The question addressed was at which pressure the density of Li2S (antifluorite) attains 1.772 g/cm³, within 0.020 g/cm³. It was answered by PBEsol calculations performed with GPAW. Calculations can be performed only at the following settings: 0, 3, 6 and 12 GPa.

The search was started at 6 GPa. The result was 1.853 g/cm³. A value that is too high has been obtained up to this point. Since pressure raises the density, the setting 0 GPa is selected next, and the result is 1.655 g/cm³.

A linear estimate from the two most recent runs gives about 3.5 GPa. Since 3 GPa is the nearest available setting, it was used. The result was 1.761 g/cm³. This lies within the tolerance, and the search is ended.